To find the biaxial strain in the (001) plane giving TiC (rock salt) a basal-plane phonon-limited resistivity at 300 K of 11.5 μΩ cm (tolerance 0.2 μΩ cm), a series of PBEsol calculations was run in the unnamed plane-wave code. Only the settings -1.6, -0.8, +0.8 and +1.6 % can be run.

Run 1 at −1.6 % gives 10.7 μΩ cm. Starting from an end setting gave a result that is too low. The search therefore proceeds in the one direction left open, to +0.8 %, where the result is 13.3 μΩ cm. A straight line through the last two runs reaches the target at about −0.86 %. The nearest available setting is −0.8 %, which gives 11.5 μΩ cm. The result is within the tolerance, so no further runs are needed. Total: three runs.

The runs described above are listed below in the order in which they were performed.

```
strain (%)  basal-plane phonon-limited resistivity at 300 K (μΩ cm)
−1.6                                                           10.7
0.8                                                            13.3
−0.8                                                           11.5
```